This part of the work searches over number of layers for ZrS2 (CdI2 type) until its ionisation energy matches 6.375 eV to within 0.003 eV, using PBE+D3(BJ) calculations in GPAW 26.7.0. The available settings are 1, 2, 3 and 5 layers, and nothing in between can be run.

First up is the run at 5 layers, which gives 6.252 eV. A value that is too low from the very end of the range narrows things down to one side. Our next run therefore used 2 layers, and it returned 6.374 eV. This is close enough to the target of 6.375 eV, and we stop after two runs.